## Finding the right biaxial strain in the (100) plane for a chosen minimum direct gap in Ag2CO3 (P2_1/m)

For Ag2CO3 (P2_1/m), the aim is a minimum direct gap of 2.477 eV, within 0.008 eV. The question is what biaxial strain in the (100) plane gets there, and HSE06@PBE calculations in GPAW answer it. The structures themselves come from an earlier relaxation with PBEsol. Runs are possible at 0, +1.5, +3 and +4.5 %, and at no other settings.

A first calculation is made at 0 %. It returns 2.627 eV. With the first run at a limit of the range and its value too high, the remaining candidates all lie on one side. Trying +3 % next gives 2.533 eV.

By a linear estimate from the last two runs, the target lies near +4.8 %. The run at +4.5 %, the nearest setting available, gives 2.473 eV. With that, the target of 2.477 eV is met within the tolerance after three runs.